Calculations with PBE in GPAW were used to establish at which pressure the lattice parameter a of CoMo2 (fluorite) comes to 5.6911 Å, with a tolerance of 0.0040 Å. The runs are restricted to the settings 0, 2.5, 5 and 10 GPa.

The first run, at 0 GPa, gave 5.7356 Å. As the result is too high and pressure usually shortens the lattice parameters, the search was moved accordingly. With 5 GPa, 5.6903 Å was obtained. This lies within the tolerance, and the search was completed.